Using GPAW with PW91, we calculate the minimum direct gap of 8 crystals of space group P-6m2 one by one until one comes to 3.5 eV, within 0.1 eV. Before these calculations, all structures were relaxed with a different method, PBEsol. For every candidate, the mean atomic mass is known beforehand and given below.

```
candidate  mean atomic mass (u)
Y5GaN6                       50
Sc2AlInO6                    33
Pb3TeSe2                    151
YSc2AlO6                     30
Sc2AlGaO6                    28
AlGaIn2S6                    52
GaTlBi2O6                    79
Sc2AlBiO6                    42
```

Among crystals of space group P-6m2, a higher mean atomic mass has mostly gone with a smaller minimum direct gap in earlier results, and the search uses this as a guide.

1. We begin with GaTlBi2O6, which gives 2.0 eV.
2. The value is short of the target, so we pick Sc2AlGaO6, whose mean atomic mass is lower at 28 u. The calculation gives 3.4 eV.

With this, the crystal that was looked for is found.